At which biaxial strain in the (110) plane does the minimum direct gap of KZnF3 (cubic perovskite) reach 6.54 eV, within 0.02 eV? We answer this with r2SCAN calculations in Quantum ESPRESSO. All crystals entered the calculations in structures previously relaxed with PBEsol. Runs are possible only at -1.2, 0, +1.2 and +2.4 %, so the answer is limited to these settings.

The first run, at +1.2 %, gives 6.40 eV. This is too low, and one run does not show which way to go. A second run at 0 % gives 6.55 eV.

That meets the target of 6.54 eV within the tolerance. The search ends after two runs. The runs suggest that exactly 6.54 eV corresponds to about +0.08 %.